This section searches 10 crystals that contain lead for a Debye temperature of 133.80 K within 6.00 K. Each candidate is calculated in turn with PET-MAD-S 1.6 in UPET 0.3.1. Previous calculations already determine the mean nearest-neighbour distance for every candidate, which the table summarises.

```
candidate           mean nearest-neighbour distance (Å)
Pb3TeSeS (P3m1)                                  3.0816
SrZr2PbS6 (Pmm2)                                 2.5587
SnPbF4 (P4/mmm)                                  2.5306
Ge2SnPb (Pm)                                     2.6226
Cd2PbSe2S (P-3m1)                                2.8453
Pb2NCl (R-3m)                                    2.7332
Si9Ge2PbC12 (P3m1)                               1.9111
Cu2HgPbTe4 (I-42m)                               2.6624
BeAg2PbS4 (I-42m)                                2.2835
Si3Ge4Pb (Cm)                                    2.4433
```

Earlier results for crystals that contain lead show that those with a larger mean nearest-neighbour distance mostly have a lower Debye temperature. This guides the choice of candidates. We begin with Si3Ge4Pb, which gives 314.04 K. This is too high, so we turn to a crystal with a larger mean nearest-neighbour distance: Cu2HgPbTe4, with 2.6624 Å, which gives 135.88 K. The result matches the target within the tolerance, which identifies this crystal as the one sought.